The strain along [010] under uniaxial stress at which SiO2 (Ima2) reaches a chosen volume per atom

The task was to determine the strain along [010] under uniaxial stress that brings the volume per atom of SiO2 (Ima2) to 18.13 Å³ within 0.01 Å³. I used PBEsol in VASP for this. Only the settings -1, -0.5, 0, +0.5 and +1 % can be run, and no values in between.

The first run, at 0 %, gave 18.21 Å³.

It is known that stretching a crystal usually gives it more volume. As the value was too high, the next run used -1 %, and the result was 18.13 Å³.

With this result the target is met within the tolerance, after two runs.